Our candidates are 10 crystals that contain barium. The goal is an elastic constant C13 of 71.99 GPa, within 3.00 GPa. Each calculation uses SevenNet-0 in SevenNet and covers one crystal.

From earlier calculations, each candidate has a known mean nearest-neighbour distance. The table collects them.

```
candidate            mean nearest-neighbour distance (Å)
BaCaNb2O6 (P4/mmm)                                 2.217
BaHfFe2Si2 (P4mm)                                  2.543
BaLiBi (P-62m)                                     3.340
Ba3Mg2CdB3O9F3 (R3)                                1.776
Ba2MgS3 (P-6)                                      2.621
Ba2ZrHfO6 (P4/mmm)                                 2.279
BaTiAl2O6 (P4/mmm)                                 2.000
BaZrTe3 (P6_3/mmc)                                 3.109
Ba3Sc2HfO9 (P-3m1)                                 2.269
BaSrZrNbO6 (P4mm)                                  2.238
```

Among crystals that contain barium, a larger mean nearest-neighbour distance mostly goes with a lower elastic constant C13, according to earlier results. That helps us pick the next candidate. We begin with BaHfFe2Si2 and get 37.36 GPa. The result is too low. We move to a smaller mean nearest-neighbour distance and take BaTiAl2O6 (2.000 Å). It gives 114.21 GPa. A straight line through the last two results puts the target at a mean nearest-neighbour distance of about 2.298 Å. Of the crystals left, Ba2ZrHfO6 comes nearest, at 2.279 Å. It gives 87.85 GPa. So far the results point to a window. The wanted crystal should have its mean nearest-neighbour distance between 2.279 Å and 2.543 Å. That follows from the data and from the rule we searched by. But no untried candidate sits in that window, so the search closes empty. Closest so far: Ba2ZrHfO6, with 87.85 GPa.